The aim was to find the pressure for which HgCdSe2 (P3m1) has a lattice parameter c of 6.97 Å, to a tolerance of 0.01 Å. Calculations were carried out with MS2 in VASP. Runs are available at 0, 1, 2, 3 and 4 GPa and at no other settings.

The search started at 1 GPa, where the value obtained was 7.04 Å. It is known that pressure usually shortens the lattice parameters. With the current value too high, the search moved to 3 GPa, where the result was 6.97 Å. With this value inside the tolerance, the search was concluded.